For TaMoSe2S2 (P-6m2), the shear strain between [11-20] and [1-100] is to be found at which the mean nearest-neighbour distance comes to 2.4859 Å ± 0.0008 Å. Each setting is calculated with PBE+D3(BJ) in VASP. We can perform runs at 0, +1.5, +3 and +4.5 %, but at no other settings.

We begin at +4.5 %, which yields 2.4804 Å.

The starting setting was the most extreme one available, and the value it produced was too low. It follows that the answer must lie among the settings on one side only. The next step therefore takes +3 %, with the result 2.4857 Å.

The deviation from the target is now within the tolerance. The search therefore ends after two runs.